The aim is to establish, by PBEsol calculations in VASP, the thickness of a film with (11-20) faces at which the electron affinity of Zn2CdSe2S (P3m1) equals 4.092 eV to within 0.030 eV. For this study, calculations are possible at 4, 6, 8.1 and 10.1 Å and at no other setting.

At 8.1 Å the result is 4.008 eV. The value is below the target. With only one point the direction is unknown, so we tried 4 Å, which gives 3.568 eV.

That moved away from the target, so we went the other way, to 10.1 Å, which gives 4.084 eV. The search is complete after three runs: 10.1 Å, with a value of 4.084 eV.